## Biaxial strain in the (110) plane required for a given mean nearest-neighbour distance of Ca6SiSnO2 (P4/mmm)

The biaxial strain in the (110) plane is sought at which Ca6SiSnO2 (P4/mmm) has a mean nearest-neighbour distance of 2.552 Å, with a tolerance of 0.003 Å. Calculations with PBEsol+D3 in SIESTA decide the question. Calculations are available only at the following settings: -2.4, -1.2, 0, +1.2 and +2.4 %.

At 0 % the calculation yields 2.536 Å.
It is known that stretching a crystal usually moves its atoms apart. With the present value too low, the next run uses +1.2 % and gives 2.545 Å.
From the last two runs a linear estimate gives about +2.1 %, so the next run is at +2.4 %, the nearest setting to it. It returns 2.554 Å.
The value at +2.4 %, 2.554 Å, satisfies the target of 2.552 Å.